**Selecting from crystals that contain sulfur by volume per atom**

The question here is which of 12 crystals that contain sulfur has a volume per atom of 19.76 Å³, within 0.30 Å³. The volume per atom is calculated for one candidate at a time with rVV10 in the unnamed code. Each candidate's mean atomic mass is already known and serves as a guide. The values are listed below.

```
candidate,mean atomic mass (u)
PtWSe2S2 (C2/m),100
Na2C2SN2O (Pm),18
NbWMo2S8 (P-6m2),60
ZrSeS (P2/m),67
TaWSe2S2 (P3m1),98
Zr3Te2Se2S2 (C2),83
Ge6Sn2TeSe6S (Cm),82
NbMoSeS3 (Pm),61
Mo2SeS3 (Pm),61
Sn2SeS (Amm2),87
Al2Ge2S5 (P-3m1),40
SnPbSeS (Pmc2_1),109
```

In earlier results for crystals that contain sulfur, crystals whose mean atomic mass is higher mostly have a volume per atom that is larger, which serves as a guide for the selection.

Starting the search, ZrSeS is calculated first and gives 24.63 Å³. With the last result too high, Na2C2SN2O is chosen next for its lower mean atomic mass of 18 u. Its calculation gives 16.81 Å³. A straight line through the last two results puts the target at a mean atomic mass of about 36 u. Of the remaining candidates, Al2Ge2S5 comes closest with 40 u, and it gives 19.72 Å³. The result matches the target of 19.76 Å³ within the tolerance, so the search stops with this crystal.